This page records a search among 12 crystals of space group P3_121 for a minimum direct gap of 3.77 eV (tolerance 0.20 eV). Calculations were done one by one with r2SCAN in VASP 6.6.1. I used structures that had already been relaxed with PBEsol. The table below lists the mean atomic mass of each candidate, which was already known.

```
candidate,mean atomic mass (u)
BaZnO2,58.68
AlPO4,20.33
BaHgO2,92.48
HfO2,70.16
InAsO4,42.29
BeF2,15.67
InPO4,34.96
CO2,14.67
BPO4,17.63
GaPO4,27.45
SiO2,20.03
TiO2,26.62
```

The choice follows a trend seen earlier among crystals of space group P3_121, where a higher mean atomic mass mostly goes with a smaller minimum direct gap. For InAsO4, the first one I calculated, the minimum direct gap is 3.10 eV. That is too low, so next is a crystal with a lower mean atomic mass: InPO4, with 34.96 u. It gives 3.90 eV. This is the crystal I was looking for, so the search ends here.